We seek the share of N replaced by As for which the calculated lattice parameter a of CaMg2N2 (P-3m1) equals 3.72 Å within 0.04 Å. All runs use PBE in the unnamed code. Calculations are available only at the following settings: 0, 25, 75 and 100 %.

The first run, at 75 %, gives 4.20 Å. This is too high. One run does not show which direction to take, so a second run is made at 0 %, giving 3.55 Å. A straight line through the last two runs reaches the target at about 20 %. The nearest available setting is 25 %, which gives 3.75 Å. This agrees with the target of 3.72 Å to within the tolerance, which ends the search after three runs.